### Screening of crystals that contain aluminium for a target volume per atom

Which of 14 crystals that contain aluminium has a volume per atom of 13.297 Å³ within 0.400 Å³? To answer this, candidates were calculated one after another using SCAN as implemented in VASP 6.6.1.

The candidates and their known mean atomic mass are as follows.

```
candidate  structure  mean atomic mass (u)
AlInO3           R3m                 37.96
Al2AsN         P-4m2                 35.72
Li2AlRhO4      P-3m1                 25.97
ZrAl2PbO6        R32                 44.84
NbAlO4         P-4m2                 30.65
Al2CdS4       spinel                 42.09
Sc2AlBiO6         R3                 42.19
LiAl2Rh      Heusler                 40.95
AlHO2         Pmn2_1                 15.00
InAlN2        P4/mmm                 42.45
BaTiAl2O6     P4/mmm                 33.52
Al5Sb2P3         R3m                 47.14
ScAlO3           R3m                 23.99
CaZrAl2O6     P4/mmm                 28.13
```

For crystals that contain aluminium, earlier calculations indicate that the volume per atom is mostly larger where the mean atomic mass is higher. This relation informed the order in which candidates were examined.

For BaTiAl2O6, taken first, the result is 10.232 Å³. The result is under the target, so we moved to LiAl2Rh, a crystal with a higher mean atomic mass (40.95 u). Its value is 13.270 Å³. This is the crystal sought, identified after two runs.